For Al2GaInN4 (P3m1) we seek the biaxial strain in the (0001) plane that brings its in-plane stress to -4.330 GPa, allowing a tolerance of 0.700 GPa. The calculations are run with PET-OMat-S+D3(BJ) in UPET. Runs are available at -2, -1, +1 and +2 % only, so the answer must be sought among these settings.

The opening run is made at +1 %, and it returns 3.514 GPa.

It is known that more stretching needs more tensile stress. With the present result too high, that points us towards -1 %, and the calculation there gives -3.896 GPa.

The value is now close enough to -4.330 GPa, and no further runs are needed.